## The strain along [0001] under uniaxial stress at which GeC (P6_3mc) reaches a target minimum direct gap

The task: find the strain along [0001] under uniaxial stress at which GeC (P6_3mc) has a minimum direct gap of 3.999 eV, to within 0.030 eV. We compute with G0W0@PBEsol in VASP. We take the crystal structures from an earlier relaxation with r2SCAN. Runs are possible at -4.5, -3, -1.5 and 0 %, and at no other setting.

We begin with 0 %. The result is 4.136 eV.

The run at the extreme setting returns a value above the target. This leaves settings on one side only, and the next candidate there is -3 %. It yields 3.739 eV.

The linear estimate from the last two runs points to about -1.0 %. We run at -1.5 %, the closest available setting, and obtain 3.996 eV.

That is close enough to the target 3.999 eV, and the search ends. It takes three runs in total.